## Choosing the biaxial strain in the (001) plane that gives Sc2GeTe2Se2 (I-4m2) a target density

The density of Sc2GeTe2Se2 (I-4m2) is to be brought to 5.09 g/cm³, within 0.01 g/cm³, by choosing the biaxial strain in the (001) plane. Calculations use r2SCAN in GPAW. Only the settings -1.6, -0.8, 0, +0.8 and +1.6 % are available for calculation.

Starting at 0 %, the result is 5.16 g/cm³. The search has so far given a value that is too high. We used the fact that stretching a crystal usually lowers its density to choose the next setting. That setting is +0.8 %. The result is 5.09 g/cm³. This is within the tolerance. The search is complete.